This search looks among 11 crystals of two elements for one with a basal-plane Drude plasma energy of 6.853 eV, within 0.100 eV. Candidates are calculated one by one with PBEsol in the unnamed code.

Earlier calculations give the Fermi velocity of each candidate. The table lists these values.

| candidate | structure | mean Fermi velocity (×10⁵ m/s) |
|---|---|---|
| RhSn | NiAs type | 7.8 |
| AuIr | WC type | 3.2 |
| GaAg3 | P-3m1 | 10.5 |
| Nb2W | I4/mmm | 5.4 |
| Pd3Pt | P-6m2 | 2.5 |
| AlAg | NiAs type | 8.2 |
| YB2 | P6/mmm | 6.0 |
| Ta2W | P-3m1 | 4.8 |
| ZrIn | P4/nmm | 3.2 |
| RbN2 | I4/mmm | 3.4 |
| Ag3Au | I4/mmm | 12.9 |

We choose candidates using a trend in earlier results for crystals of two elements. In these, the basal-plane Drude plasma energy is mostly higher when the Fermi velocity is higher.

For Ag3Au, the first candidate, the calculated basal-plane Drude plasma energy is 8.335 eV. This is too high, so the next candidate has a lower Fermi velocity: AlAg, with 8.2 ×10⁵ m/s. It gives 7.289 eV. Joining the last two results by a straight line points to a Fermi velocity near 6.2 ×10⁵ m/s. YB2 is nearest among those left, with 6.0 ×10⁵ m/s, and gives 5.519 eV. A straight line through the last two points suggests a Fermi velocity of about 7.7 ×10⁵ m/s. The candidate left that comes nearest is RhSn, with 7.8 ×10⁵ m/s. It gives 6.902 eV. This crystal meets the target. The search took four runs.